Searching crystals that contain nickel for a wanted Sommerfeld coefficient

Which of 15 crystals that contain nickel has a Sommerfeld coefficient of 1.636 mJ/(K²·mol of atoms), within 0.300 mJ/(K²·mol of atoms)? We calculate the Sommerfeld coefficient for one candidate at a time with PBEsol+DMFT in w2dynamics 1.1.5 on the bands of Quantum ESPRESSO 7.5. Before these calculations, the structures were relaxed with a different method, r2SCAN. The DMFT results are for the paramagnetic state at 600 K.

The following table summarises what earlier calculations tell us about the maximum instantaneous d-shell moment of each candidate.

```
candidate,max. instantaneous moment of a d shell (μB)
NiPt (CsCl type),1.068
Ni3Pt (Cu3Au type),1.056
Ni3Ge (P6_3/mmc),0.999
Al2NiPt5 (I4/mmm),1.042
In4NiPd (P4/mmm),0.948
Al5Co2NiIr2 (P2/m),1.341
NiPtGe (P4/nmm),0.960
NiCuPd2Sn4 (C2/m),0.956
AlNi (C2/m),0.946
Zr6NiSn2 (P-62m),1.074
Al2NiCu (Heusler),0.913
In2NiAgAu (P3m1),0.977
NbNi3 (I4/mmm),1.744
NiAsO4 (I4_1md),1.410
GaNi3 (Cu3Au type),1.012
```

To choose the next candidate, we rely on a trend seen in earlier results for crystals that contain nickel: a larger maximum instantaneous d-shell moment mostly comes with a larger Sommerfeld coefficient.

For the first candidate, In4NiPd, the calculation gives 1.106 mJ/(K²·mol of atoms).

Since this falls short, the next candidate should have a larger maximum instantaneous d-shell moment. We take Ni3Ge, with 0.999 μB, and get 1.647 mJ/(K²·mol of atoms).

This is the crystal we were looking for, and the search ends here.